### Searching films that contain antimony for a target electron affinity

We have 14 films that contain antimony and want one whose electron affinity is 4.637 eV, give or take 0.030 eV. The electron affinity is calculated with LDA in CP2K 2026.2, one candidate at a time. The crystal structures were relaxed beforehand with PBEsol.

For each candidate, the band gap is known from calculations done before. The values are:

| candidate | crystal structure | film | band gap (eV) |
|---|---|---|---|
| Si4SbN3O2(110) | – | 9 Å, Sb at the surface | 0.62 |
| Al2Ga3Sb4As(010) | Cm | 8.6 Å | 0.70 |
| InAlSb2(11-20) | P3m1 | 6.7 Å | 0.47 |
| Ga5SbAs2P2(010) | Cm | 4.0 Å | 1.50 |
| Ga4SbAsP2(010) | Cm | 10.0 Å | 0.66 |
| Sb4Te3Se3(010) | C2/m | 4.1 Å | 1.00 |
| GaInSbP(11-20) | P3m1 | 6.3 Å | 0.60 |
| Al3In2Sb5(11-20) | R3m | 8.9 Å | 0.75 |
| In3Sb2P(010) | Imm2 | 6.7 Å | 0.24 |
| Al2Ga3Sb3As2(010) | Cm | 8.4 Å | 0.78 |
| In3SbP2(100) | I-4m2 | 8.6 Å | 0.62 |
| Al2Ga2InSb5(11-20) | R3m | 4.4 Å | 1.17 |
| Ga4InSb2As3(010) | Cm | 4.2 Å | 1.21 |
| GaInSbAs(11-20) | P3m1 | 8.6 Å | 0.96 |

Previous calculations on films that contain antimony show a pattern: where the band gap is larger, the electron affinity is mostly smaller. This steers our choice.

Starting with Al2Ga3Sb4As(010), we get an electron affinity of 4.180 eV. The value is too low, so we went for In3Sb2P(010), which has a smaller band gap of 0.24 eV. It gives 4.687 eV. That is too high, so we moved to a crystal with a larger band gap: InAlSb2(11-20), at 0.47 eV. It gives 4.635 eV. This is the one we were looking for, found after three runs.